A crystal with a set static permittivity, sought among crystals with the fluorite structure

Among 11 crystals with the fluorite structure, one with a static permittivity of 43.5, within 0.3, is to be found. Candidates are calculated one at a time with PBE in VASP.

The candidates and their minimum direct gap, taken from earlier calculations:

```
candidate  minimum direct gap (eV)
SrF2                          6.85
SiO2                          2.01
BaI2                          3.60
MgF2                          6.84
CaCl2                         4.88
CaF2                          7.36
CdF2                          3.43
SrCl2                         5.52
BaH2                          2.10
ZnF2                          4.00
BaBr2                         4.78
```

Previous results for crystals with the fluorite structure indicate that a larger minimum direct gap mostly comes with a lower static permittivity. Candidates were chosen with this in mind. A first calculation, for BaH2, gives 11.2. The value lies below the target. A smaller minimum direct gap is therefore sought, and SiO2, at 2.01 eV, gives 43.4. The crystal sought has been found.